For a set of 11 crystals with the Heusler structure that contain silver, a candidate with a Young's modulus of 62.94 GPa, within 3.00 GPa, was sought. The calculations were performed with UPET 0.3.1 and PET-OMat-S, one candidate at a time.

The following table lists the candidates together with their volume per atom, taken from earlier calculations.

```
candidate  volume per atom (Å³)
TbGaAg2                  20.045
TaCo2Ag                  13.735
Li2TlAg                  18.032
Sc2CuAg                  18.817
LiAgPd2                  15.511
Al2CoAg                  13.963
Li2AgAu                  15.578
AlCo2Ag                  13.007
MgScAg2                  19.311
MgAlAg2                  17.284
Li2AlAg                  15.435
```

Candidates were selected with the help of earlier results for crystals with the Heusler structure that contain silver, which show that a larger volume per atom mostly coincides with a lower Young's modulus. The first candidate was Sc2CuAg, for which a Young's modulus of 73.55 GPa was obtained. This result is too high, so a crystal with a larger volume per atom was chosen next: MgScAg2, whose volume per atom is 19.311 Å³. It gave 62.99 GPa. With this value, the crystal sought was found, and no further candidates were examined.